# Screening crystals of space group C2/m that contain silicon by density of states near the Fermi level

The question is which of 8 crystals of space group C2/m that contain silicon has a density of states near the Fermi level of 0.26 states/eV per atom, within 0.01 states/eV per atom. The density of states near the Fermi level is calculated for one candidate at a time with LDA in SIESTA.

Earlier calculations already give the mean nearest-neighbour distance for every candidate. These values are collected in the following table.

| candidate | mean nearest-neighbour distance (Å) |
|---|---|
| VWSi4 | 2.542 |
| NbWSi2Ge2 | 2.648 |
| Hg3Os4Si3 | 2.516 |
| Si4Ge3 | 2.478 |
| Nb4SiCN2 | 2.182 |
| ZrWSi4 | 2.628 |
| NbWSi4 | 2.619 |
| HfWSi4 | 2.623 |

For crystals of space group C2/m that contain silicon, those whose mean nearest-neighbour distance is larger have mostly had a density of states near the Fermi level that is lower, according to earlier results. That guides which candidate comes next.

I start with Hg3Os4Si3, which gives 0.61 states/eV per atom. Since the value is too high, a larger mean nearest-neighbour distance is needed. ZrWSi4 has 2.628 Å and gives 0.30 states/eV per atom. The last two results, on a straight line, call for a mean nearest-neighbour distance near 2.642 Å. NbWSi2Ge2 comes closest with 2.648 Å and gives 0.25 states/eV per atom. That matches the target of 0.26 states/eV per atom, and the search stops after three runs.